For NaS (P6_3/mmc), we want the pressure at which its minimum optical phonon frequency equals 65.34 cm⁻¹ within 2.00 cm⁻¹. Runs with PBE in Quantum ESPRESSO 7.5 settle this. Only the settings 0, 2, 4 and 6 GPa were available for the calculations.

Our first run is at 0 GPa, and it comes out at 60.23 cm⁻¹. Because the starting setting was already at the edge of the range, a result that is too low leaves the search with only one direction to move in. Trying 4 GPa next gives 80.68 cm⁻¹.

Between 0 GPa and 4 GPa the result crosses the target. At 2 GPa, in that range, we get 71.18 cm⁻¹. The settings 0 GPa and 2 GPa are neighbours, and the target of 65.34 cm⁻¹ lies between their results, yet neither result falls within the tolerance. The closer of the two is 0 GPa, with 60.23 cm⁻¹. A straight line between the two results reaches 65.34 cm⁻¹ at about 0.9 GPa.